The question is which of 12 crystals that contain nitrogen has an elastic constant C44 of 119.9 GPa, to within 4.0 GPa. We answer it with PBEsol calculations in VASP 6.6.1, one candidate at a time.

We collect the formation energy of the candidates, taken from earlier calculations, in the following table.

```
candidate,structure,formation energy (eV/atom)
NbMoN2,P4/mmm,-0.744
MgTiIn2N4,P-6m2,-0.495
BNO4,I-4,-0.885
HfZnGa2N4,I-42m,-0.773
ScInN2,I4_1/amd,-0.919
HfMoN2F2,P-4m2,-1.613
LiNO3,R-3c,-1.103
YSc2N3,P-3m1,-1.977
Y2ScAlN4,R-3m,-1.669
ZrHfCN,P4/mmm,-1.520
Ga3AsN2,I-4m2,-0.250
YScN2,P4/nmm,-1.929
```

Among crystals that contain nitrogen, a higher formation energy mostly goes with a lower elastic constant C44 in earlier results. We use this trend to choose the next candidate.

1. The search begins with YScN2, which yields 138.1 GPa.
2. To bring the value down, we select Y2ScAlN4, whose formation energy of −1.669 eV/atom is higher, and obtain 120.2 GPa.

With this result, the search finds the crystal that matches the target of 119.9 GPa.